## Screening crystals that contain calcium for a given density

Among 10 crystals that contain calcium, one with a density of 1.2 g/cm³, within 0.2 g/cm³, is sought. Candidates are calculated one at a time with PBEsol in SIESTA 5.4.2.

The mean atomic mass of each candidate is already known:

\begin{tabular}{lr}
\hline
candidate & mean atomic mass (u) \\
\hline
Ca3La3Pb2 (R-3m) & 118.92 \\
CaTaO3 (cubic perovskite) & 53.80 \\
CaSnSO2 (P4/mmm) & 44.57 \\
CaZn2SbP (Pmmm) & 64.71 \\
Ca6GeO8 (Fm-3m) & 29.41 \\
CaLi (CsCl type) & 23.51 \\
BaCaTa2O6 (P4/mmm) & 63.53 \\
CaPd5 (P6/mmm) & 95.36 \\
CaCdAg4I2N2 (I4/mmm) & 86.58 \\
K5SrCaP3 (I-4m2) & 41.61 \\
\hline
\end{tabular}

The choice rests on earlier results for crystals that contain calcium, in which a higher mean atomic mass mostly comes with a higher density. First up is Ca3La3Pb2, with a result of 6.2 g/cm³. That is too high, so a crystal with a lower mean atomic mass comes next: CaZn2SbP, with 64.71 u. It gives 4.8 g/cm³. Since the value is too high, CaLi follows, with its lower mean atomic mass of 23.51 u. The result is 1.3 g/cm³. This crystal meets the target within the tolerance, which ends the search.